The band gap of Si5GeN8 (I-4) depends on the biaxial strain in the (100) plane. Which biaxial strain in the (100) plane gives 4.70 eV, within 0.02 eV? HSE06@PBE calculations in GPAW 26.7.0 are used to find out. Relaxation of the structures was done earlier, with r2SCAN. Runs are available only at 0, +1.5, +3 and +4.5 %.

Starting at 0 % gives 5.17 eV. First run: extreme setting, value too high. Remaining settings lie on one side. Run at +1.5 % gives 5.08 eV. The last step went the right way, but not far enough. The next run is at +4.5 %, further on. It gives 4.69 eV. This meets the target of 4.70 eV. No further runs.